Which of 10 crystals of space group I4_1/amd has a transverse speed of sound of 2.87 km/s, within 0.10 km/s? To find out, I calculated the transverse speed of sound with SevenNet-0 in SevenNet for one candidate after another.

The mean atomic mass of each candidate was already known. I list it below.

```json
[
  {"candidate": "HfNbO4", "mean atomic mass (u)": 55.9},
  {"candidate": "LuAsS4", "mean atomic mass (u)": 63.0},
  {"candidate": "ZrSiO4", "mean atomic mass (u)": 30.6},
  {"candidate": "MnPbSe2", "mean atomic mass (u)": 105.0},
  {"candidate": "SnO2", "mean atomic mass (u)": 50.2},
  {"candidate": "SnSiO4", "mean atomic mass (u)": 35.1},
  {"candidate": "CaZnO2", "mean atomic mass (u)": 34.4},
  {"candidate": "TiO2", "mean atomic mass (u)": 26.6},
  {"candidate": "HfSiO4", "mean atomic mass (u)": 45.1},
  {"candidate": "BSbO4", "mean atomic mass (u)": 32.8}
]
```

The choice of candidates follows earlier results for crystals of space group I4_1/amd: there, those whose mean atomic mass is higher mostly have a transverse speed of sound that is lower.

I started with HfSiO4, whose transverse speed of sound came out as 3.81 km/s. The result was above the target, so the next run was LuAsS4, with its higher mean atomic mass of 63.0 u. It gave 1.92 km/s. Following a straight line through the last two results leads to a mean atomic mass of about 54.0 u. I ran HfNbO4, the nearest remaining candidate at 55.9 u, and obtained 2.93 km/s. Since this result is within the tolerance, I stopped here. This is the crystal the search was for.